Films with (11-20) faces screened by electron affinity

Task: among 12 films with (11-20) faces, find one whose electron affinity is 3.43 eV, within 0.10 eV. The electron affinity comes from HISS calculations in the unnamed plane-wave code, done one at a time. Relaxation of the structures was done earlier, using HSE06. Earlier calculations give the band gap for each candidate, as listed below.

\begin{tabular}{lrrr}
\hline
candidate & crystal structure & film & band gap (eV) \\
\hline
RbGaSbH(11-20) & P3m1 & 4.4 Å & 1.90 \\
ZnTe(11-20) & P6\_422 & 5.0 Å & 2.10 \\
CuScO2(11-20) & R-3m & 9.6 Å & 4.17 \\
MgTiO3(11-20) & R3c & 5.1 Å & 5.82 \\
Pb5Te3Se2(11-20) & R-3m & 8.9 Å & 1.61 \\
MgZn2P2(11-20) & P-3m1 & 5.9 Å & 1.51 \\
ZnSe(11-20) & R3m & 6.0 Å & 3.51 \\
Zn2Cd2SeS3(11-20) & R3m & 10.0 Å & 3.10 \\
InHgPSe(11-20) & R3m & 10.5 Å & 1.76 \\
La2MgHfO6(11-20) & R-3 & 5.7 Å & 5.52 \\
In4AsP3(11-20) & P3m1 & 6.3 Å & 2.04 \\
Al2Ga3SbP4(11-20) & R3m & 3.9 Å & 2.76 \\
\hline
\end{tabular}

In films with (11-20) faces, as earlier results show, the electron affinity mostly falls as the band gap rises: a larger band gap goes with a smaller electron affinity. This guides the search.

The search starts with MgTiO3(11-20), which gives 2.53 eV. Since the value is too low, CuScO2(11-20) is chosen next for its smaller band gap, 4.17 eV. It gives 1.30 eV. For CuScO2(11-20) the value went the wrong way, contrary to the rule of thumb. The band gap alone does not decide the outcome, and the search continues. Since the value is too low, MgZn2P2(11-20) is chosen next for its smaller band gap, 1.51 eV. It gives 3.97 eV. Joining the last two results by a straight line suggests a band gap of about 2.05 eV. In4AsP3(11-20), at 2.04 eV, is the nearest remaining candidate and gives 4.00 eV. This is against the rule of thumb: In4AsP3(11-20) lies further from the target. Other factors besides the band gap matter. The search continues. Since the value is too high, Al2Ga3SbP4(11-20) is chosen next for its larger band gap, 2.76 eV. It gives 3.49 eV. The result meets the target value 3.43 eV. This crystal is the one sought, found after five runs.